Finding the biaxial strain in the (001) plane that gives AgMo (Cmmm) a chosen in-plane stress

The question here is at which biaxial strain in the (001) plane the in-plane stress of AgMo (Cmmm) reaches -5.26 GPa, within 0.80 GPa. I answered it with PBEsol calculations in SIESTA. Runs are possible only at the following settings: -1.6, -0.8, +0.8 and +1.6 %.

The first calculation is at +0.8 %. The result is 3.24 GPa. So far the result is too high. Since more stretching needs more tensile stress, the next setting should be -0.8 %. The run with -0.8 % gives -3.71 GPa. The result is closer to the target, but not close enough. I continued in the same direction to -1.6 %. There the result is -7.78 GPa. No setting meets the target of -5.26 GPa. It falls between the results for -1.6 % and -0.8 %, which are neighbours. Both results miss the tolerance. The best choice is -0.8 %, which gives -3.71 GPa. Linear interpolation puts the target at about -1.10 %.

The following table gives each run in the order of calculation.

| strain (%) | in-plane stress (GPa) |
|---|---|
| 0.8 | 3.24 |
| -0.8 | -3.71 |
| -1.6 | -7.78 |